ZnCdSeS (Pmm2): lattice parameter c as controlled by pressure

Using PET-MAD-S 1.6 in UPET 0.3.1, the pressure was adjusted from run to run to bring the lattice parameter c of ZnCdSeS (Pmm2) to 5.8015 Å, within 0.0020 Å. The available settings are limited to 0, 0.5, 1 and 1.5 GPa.

Starting at 0 GPa, the value obtained is 5.8264 Å. The value so far is too high. Since pressure usually shortens the lattice parameters, the next run used 0.5 GPa, which gave 5.8132 Å. From a linear estimate the target should lie at roughly 0.94 GPa. The run is made at 1 GPa, the closest available setting, and returns 5.8006 Å. As this is close enough to the target of 5.8015 Å, no further runs were needed.